The question here is which of 14 crystals of three elements reaches a formation energy of −0.86 eV/atom, within 0.09 eV/atom. Candidates are calculated one after the other with PBEsol, using VASP.

Listed below is the mean nearest-neighbour distance for each candidate, known from calculations carried out earlier.

| candidate | mean nearest-neighbour distance (Å) |
|---|---|
| SrCa3Mg8 (P3m1) | 3.2570 |
| YTi2N (P6_3/mmc) | 2.3294 |
| Si4GeSn3 (R3m) | 2.4887 |
| CsRb3Se6 (Cm) | 2.8183 |
| HfTi2N3 (C2/m) | 2.1108 |
| ScInO3 (C2/m) | 2.0503 |
| Zn2AlCu5 (I4/mmm) | 2.5523 |
| Al2CoCu (Heusler) | 2.5009 |
| CaHfPd10 (P6/mmm) | 2.6684 |
| V2CO (R-3m) | 2.0329 |
| In3Ag3Sn2 (Pm) | 2.8066 |
| BaHgPb (C2/m) | 3.1658 |
| SnSiO4 (Pmn2_1) | 1.8615 |
| LiSbS2 (C2/c) | 2.6251 |

Within crystals of three elements, previous results show a link between the two properties: a larger mean nearest-neighbour distance mostly means a higher formation energy. The next candidate is chosen with this in mind.

The search begins with HfTi2N3, which gives −1.94 eV/atom. Too low, so the next choice is LiSbS2, whose mean nearest-neighbour distance is larger (2.6251 Å). The result is −0.73 eV/atom. By a linear estimate from the last two results, the target corresponds to a mean nearest-neighbour distance near 2.5698 Å. The closest remaining candidate is Zn2AlCu5 (2.5523 Å), which yields −0.15 eV/atom. With Zn2AlCu5, the result went the wrong way. This shows that the mean nearest-neighbour distance is not the only factor, and the search continues from here. To bring the result down, the search picks a crystal with a smaller mean nearest-neighbour distance: YTi2N (2.3294 Å). It gives −0.87 eV/atom. The search stops here, since this crystal is the one that was looked for.